# Searching among crystals of two elements for a given density

In this exercise, the density of 11 crystals of two elements is calculated candidate by candidate with LDA in VASP, until one is found at 9.0 g/cm³ within 0.4 g/cm³.

The known values of the mean atomic mass for the candidates are given in the following table.

```
candidate   structure  mean atomic mass (u)
TiMo             Cmmm                  71.9
NbSi2          P6_422                  49.7
SnS2        CdI2 type                  60.9
NbTe2       CdI2 type                 116.0
ZnNi           P4/mmm                  62.0
MgW         CsCl type                 104.1
IrMo             Pmma                 144.1
TaRh3      Cu3Au type                 122.4
CoH         rock salt                  30.0
ZnBi        rock salt                 137.2
SrC2             R-3m                  37.2
```

Among crystals of two elements, a higher mean atomic mass has mostly gone together with a higher density in earlier results. We use this tendency to choose among the candidates.

We begin with ZnBi, for which the calculation gives 9.9 g/cm³. The result exceeds the target. We therefore turn to TaRh3, whose mean atomic mass is lower at 122.4 u, and obtain 14.5 g/cm³. For TaRh3, the value moved away from the target rather than toward it. The mean atomic mass is therefore not the only factor, and the search goes on. As the result is too high, we proceed to ZnNi, whose mean atomic mass of 62.0 u is lower. The calculation gives 9.3 g/cm³. This crystal is therefore the one sought, and the search ends here.